Setting the band gap of AlGaO3 (Cm) by pressure

This memo tracks a search on AlGaO3 (Cm). The pressure is varied until the band gap is 3.50 eV within 0.03 eV. All runs use PBE+D3(BJ) in GPAW. Structures were not relaxed in these runs. They had been relaxed earlier with PBEsol. Results can be obtained only for 0, 1.5, 3 and 6 GPa.

Start at 0 GPa. Result: 3.29 eV. Too low on the first run, which used an end setting. The remaining settings all lie on one side. Next: 1.5 GPa. Result: 3.35 eV. A straight line through the last two runs reaches the target at about 5.2 GPa. The nearest available setting is 6 GPa. It gives 3.55 eV. The results at 1.5 GPa and 6 GPa bracket the target. We run at 3 GPa. Result: 3.42 eV. The search ends without a match. 3 GPa and 6 GPa are neighbours, and their results bracket 3.50 eV. Both miss the tolerance. The closest is 6 GPa at 3.55 eV. Linear interpolation puts the target near 4.8 GPa.